## Screening crystals that contain carbon by maximum atomic spin moment

Target: a maximum atomic spin moment of 0.482 μB, tolerance 0.100 μB, among 11 crystals that contain carbon. The calculations use PBE in CP2K and treat one candidate at a time. Earlier calculations supply the densities of states near the Fermi level listed here for all candidates.

```
candidate	structure	DOS within 0.2 eV of the Fermi level (states/eV per atom)
HfCr2CN2	P3m1	0.5
HfCrCN	P4/mmm	0.3
ZnCo3C	Pm-3m	0.7
CrW2As2C	Amm2	0.6
Sc3V3Tl2C2	P-4m2	0.5
CrMoC2	R-3m	0.5
HgRu3C	Pm-3m	1.3
Ti2Nb3C2N3	Amm2	0.6
MnPC	Pmm2	0.4
NbCr3C4	Pmmm	0.7
NbCr3C4	C2/m	0.5
```

For crystals that contain carbon, earlier results link a higher density of states near the Fermi level to a smaller maximum atomic spin moment in most cases. The search uses this to pick candidates. We start with MnPC. Its maximum atomic spin moment comes out as 3.411 μB. That is too high, so the next candidate has a higher density of states near the Fermi level: ZnCo3C, at 0.7 states/eV per atom. It gives 0.453 μB. That is within the tolerance, so this crystal is the one sought. The search stops here.